Which of the crystals of space group I4_1/a has the wanted minimum direct gap

The task is to pick from 15 crystals of space group I4_1/a one whose minimum direct gap is 3.4 eV, to within 0.2 eV. I run PBEsol calculations in VASP 6.6.1 for one candidate after another. I start from the volumes per atom found in earlier calculations, listed here for each candidate.

| candidate | volume per atom (Å³) |
|---|---|
| CaMoS4 | 23.12 |
| KClO4 | 14.99 |
| BiPO4 | 11.69 |
| SrWS4 | 25.36 |
| LaNbSe4 | 27.51 |
| LuVO4 | 11.24 |
| CaMoO4 | 12.79 |
| HfSiO4 | 9.59 |
| LaNbS4 | 23.99 |
| LaNbO4 | 13.79 |
| CaSO4 | 11.29 |
| MoPbO4 | 14.69 |
| SrMoO4 | 14.41 |
| BiAsS4 | 22.37 |
| KBrO4 | 16.48 |

Earlier results for crystals of space group I4_1/a show that those with a larger volume per atom mostly have a smaller minimum direct gap. I use this to choose the next candidate. I begin with SrWS4 and get a minimum direct gap of 1.1 eV. Too low. I move to a smaller volume per atom and choose KBrO4 (16.48 Å³), which gives 3.2 eV. This is the crystal I was looking for, found after two runs.